## Search over pressure for a chosen band gap of Cs2TeI6 (Fm-3m)

The aim was to find the pressure at which the band gap of Cs2TeI6 (Fm-3m) reached 1.434 eV, within 0.010 eV. This was determined by calculations with r2SCAN in VASP. Only the settings 0, 0.5, 1, 1.5 and 2 GPa were open to calculation.

Starting at 0 GPa, the calculation returned 1.595 eV. At the outermost setting, the first run had returned a value above the target. The search continued on the one remaining side with 1 GPa, which gave 1.431 eV. With this value inside the tolerance, the search was complete after two runs. An interpolation between the runs gave about 0.982 GPa as the setting for exactly 1.434 eV.